The task is to find the biaxial strain in the (001) plane at which InSb (rock salt) has a density of 6.95 g/cm³, to within 0.01 g/cm³. The density is calculated with r2SCAN in GPAW 26.7.0. Keep in mind that the crystal can be computed at 0, +0.5, +1 and +1.5 % only.

Starting at +0.5 %, we obtain 6.97 g/cm³.

The value so far is too high. Since stretching a crystal usually lowers its density, the next setting to try is +1 %, which gives 6.92 g/cm³.

The closest result is the one for +0.5 %, at 6.97 g/cm³, but it is still outside the tolerance. The target of 6.95 g/cm³ lies between the results for the neighbouring settings +0.5 % and +1 %, and a straight line between those two results reaches it at about +0.70 %.